Screening of crystals of space group R-3c for a target mean nearest-neighbour distance

A search is made among 15 crystals of space group R-3c for a mean nearest-neighbour distance of 1.520 Å, within 0.050 Å. One candidate at a time is calculated, with PET-OMAD-S in UPET 0.3.1. Each candidate's mean atomic mass is known from the start. The values are as follows.

```
candidate  mean atomic mass (u)
AlBO3                        17
CuAu2Sn3                    136
YCoO3                        39
AgNO3                        34
Al2Se3                       58
In5Cl9                       64
Cu2Cl3                       47
Pd2PtBi3                    172
Zr3C2                        60
AlF3                         21
Al5W                         53
GaBr3                        77
AlCl3                        33
LiNO3                        14
Cs6Br4O                     103
```

Among crystals of space group R-3c, a higher mean atomic mass has mostly gone with a larger mean nearest-neighbour distance in earlier results. The choice is guided by this.

A first calculation, for Al2Se3, gives 2.523 Å.

The result is too high, so a crystal with a lower mean atomic mass is taken next: AlBO3, with 17 u. It gives 1.491 Å.

This crystal matches the target, so the search is stopped. Total: two runs.